### Finding the share of W replaced by Nb that gives W2SeS3 (P3m1) a wanted density of states near the Fermi level

At which share of W replaced by Nb does the density of states near the Fermi level of W2SeS3 (P3m1) reach 0.51 states/eV per atom, within 0.02 states/eV per atom? We answer this with r2SCAN+SOC calculations in the unnamed plane-wave code. The structures themselves were relaxed with PBE+D3(BJ), not with the method used for the values. Keep in mind that runs can be done at 25, 50, 75 and 100 % and nowhere in between.

A first run at 25 % gives 0.19 states/eV per atom. The first result, taken at an end of the range, was too low. That leaves settings on one side only, so we go on with 75 %, which yields 0.52 states/eV per atom. That is close enough to 0.51 states/eV per atom, so we stop.